For Si4Ge2SnC3 (R3m), which pressure brings the lattice parameter c to 43.085 Å, within 0.030 Å? We calculate it with LDA, using VASP. The available runs are at 0, 2, 4, 6 and 8 GPa only.

Starting from 0 GPa, we obtain 43.653 Å. We are too high at the moment. We know that pressure usually shortens the lattice parameters. That points to 2 GPa, which gives 43.483 Å. The linear estimate from the last two runs is about 6.7 GPa. The nearest setting we can use is 6 GPa: 43.191 Å. From the last two runs, a straight line gives about 7.5 GPa. Closest available is 8 GPa, which gives 43.086 Å. That is inside the tolerance. No further runs are needed.

The table below lists every run described above, in the order they were made.

| pressure (GPa) | c (Å) |
|---|---|
| 0 | 43.653 |
| 2 | 43.483 |
| 6 | 43.191 |
| 8 | 43.086 |